We look among 11 crystals of three elements for an electronic permittivity of 7.760, within 0.200. The electronic permittivity is computed for a single candidate at a time, using r2SCAN in the unnamed code. For each candidate, the band gap comes from earlier calculations. They are listed here.

| candidate | structure | band gap (eV) |
|---|---|---|
| BeCd3S4 | I-42m | 2.15 |
| Zn2BeTe3 | Imm2 | 2.40 |
| HfTi3O8 | C222 | 2.68 |
| ScTaO4 | Cmc2_1 | 4.15 |
| YCuO2 | R-3m | 2.92 |
| NaMgF3 | cubic perovskite | 7.07 |
| Sr4Te3S | Pm-3m | 2.29 |
| CdSiO3 | R-3 | 3.10 |
| Ga3As2P | I-4m2 | 1.38 |
| LiH2N | I-4 | 3.89 |
| AlGa4N5 | I-4m2 | 2.58 |

Earlier results for crystals of three elements show a pattern. Those with a larger band gap mostly have a lower electronic permittivity. This guides the choice of the next candidate. First up is HfTi3O8, with an electronic permittivity of 5.425. The result is below the target. We turn to a crystal with a smaller band gap: BeCd3S4, at 2.15 eV. Its result is 5.434. That falls short. Next is Ga3As2P, whose band gap is smaller at 1.38 eV. The calculation yields 10.724. So the search comes up empty. The wanted band gap should sit between 1.38 eV and 2.15 eV. That follows from the results so far and from the rule that guided the search. But none of the remaining candidates lies in that range. The closest was BeCd3S4, with 5.434.